# Search over the biaxial strain in the (111) plane for a target mean nearest-neighbour distance of BaSrRu2O6 (Fm-3m)

The aim is a mean nearest-neighbour distance of 2.133 Å for BaSrRu2O6 (Fm-3m), within 0.001 Å. The biaxial strain in the (111) plane required is searched for with PBEsol in Quantum ESPRESSO 7.5. Calculations are available for -1.5, -1, -0.5 and 0 % only.

The search is started at -1 %, which gives 2.127 Å.

So far the value is too low. -0.5 % is tried next, since stretching a crystal usually moves its atoms apart. It gives 2.132 Å.

This result lies within the tolerance, so no further runs are made.